Among 9 crystals of space group P4/mmm, one with a density of states near the Fermi level of 0.08 states/eV per atom, to within 0.02 states/eV per atom, is sought. Each candidate is calculated in turn with revPBE in Quantum ESPRESSO 7.5. All calculations use crystal structures relaxed previously with PBE. Known values of the mean atomic mass for all candidates are given below.

| candidate | mean atomic mass (u) |
|---|---|
| Ba2TaCoO6 | 61.1 |
| AlNi6Ru | 60.0 |
| Ba2TaFeO6 | 60.7 |
| Ba2TaRuO6 | 65.3 |
| Sr2TaBiO6 | 66.1 |
| CdCuO2 | 52.0 |
| Ba2TiNbO6 | 51.1 |
| YTiSO2 | 40.2 |
| CsNaAu2 | 137.5 |

Earlier data on crystals of space group P4/mmm show that the density of states near the Fermi level is mostly lower where the mean atomic mass is higher. This holds for crystals of space group P4/mmm and directs the search.

1. A first calculation for Ba2TaRuO6 yields 0.29 states/eV per atom.
2. Since the value is above the target, Sr2TaBiO6 is chosen for its higher mean atomic mass of 66.1 u. Its result is 0.09 states/eV per atom.

This crystal meets the target of 0.08 states/eV per atom, so the search stops here.